Tuning the lattice parameter a of HgS (rock salt) by pressure

Calculations with PBE, performed in GPAW 26.7.0, are used to determine the pressure at which the lattice parameter a of HgS (rock salt) equals 5.4642 Å to within 0.0080 Å. Calculations are available only at the following settings: 0, 2, 4, 6 and 8 GPa.

Starting at 0 GPa, one obtains 5.5759 Å.

The result up to this point is too high. Given that pressure usually shortens the lattice parameters, the setting 2 GPa is examined next. It gives 5.5244 Å.

A straight line through the last two results reaches the target at about 4.3 GPa. The nearest available setting, 4 GPa, gives 5.4795 Å.

The direction of the last step was correct, but its size was insufficient. At 8 GPa, further along, the result is 5.4038 Å.

The results at 4 GPa and 8 GPa enclose the target. The intermediate setting 6 GPa is therefore tried, with the result 5.4398 Å.

Although 5.4642 Å lies between the results for 4 GPa and 6 GPa, which are adjacent among the available settings, neither result falls within the tolerance. Of the two, 4 GPa comes closest, with 5.4795 Å. Interpolating linearly gives an estimate of about 4.8 GPa.